We look for the pressure that brings the lattice parameter c of Al10WMo (P312) to 8.646 Å, to within 0.010 Å, with PET-OMat-S calculations run in UPET. Only 0, 4, 8 and 16 GPa are available as settings for the runs.

The first run, at 0 GPa, gives 8.912 Å. The value so far is too high. Since pressure usually shortens the lattice parameters, the next setting is 8 GPa, which gives 8.785 Å. A straight line through the last two runs reaches the target near 16.8 GPa. The nearest available setting is 16 GPa, which gives 8.642 Å. That meets the target 8.646 Å within the tolerance. Search complete after three runs.